For Ba2Sn3PbO9 (P4/mmm), the pressure that brings the volume per atom to 13.76 Å³ within 0.04 Å³ was sought through calculations with PBE in VASP 6.6.1. Calculations can be performed only at the following settings: 0, 2.5, 5, 7.5 and 10 GPa.

Initially, a value of 14.41 Å³ was obtained at 0 GPa. The result up to this point was too high. This, together with the fact that pressure lowers the volume per atom, led to 2.5 GPa being calculated next, and 14.16 Å³ was obtained. A straight line through the last two runs reaches the target at about 6.5 GPa. The nearest available setting, 7.5 GPa, gave 13.73 Å³. This result is within the tolerance, so the search was concluded.

The runs described above are listed in the following table in the order in which they were performed.

| pressure (GPa) | volume per atom (Å³) |
|---|---|
| 0 | 14.41 |
| 2.5 | 14.16 |
| 7.5 | 13.73 |